### The share of Br replaced by Cl at which AgBr (zinc blende) reaches a given maximum zone-centre vibration frequency

At what share of Br replaced by Cl does the maximum zone-centre vibration frequency of AgBr (zinc blende) come to 200.57 cm⁻¹, within 2.00 cm⁻¹? This is answered by calculations with r2SCAN, carried out in the unnamed code. The settings covered by the runs are 0, 25, 50, 75 and 100 %. No other settings can be checked with this data.

The search starts at 50 %, where the result is 189.06 cm⁻¹. This is too low. With one run it is not yet clear which way to go, so a second run is made at 75 %. It gives 193.84 cm⁻¹. Since the last step did not go far enough, 100 % is tried next, and it gives 199.88 cm⁻¹. This is within the tolerance, and the search ends after three runs.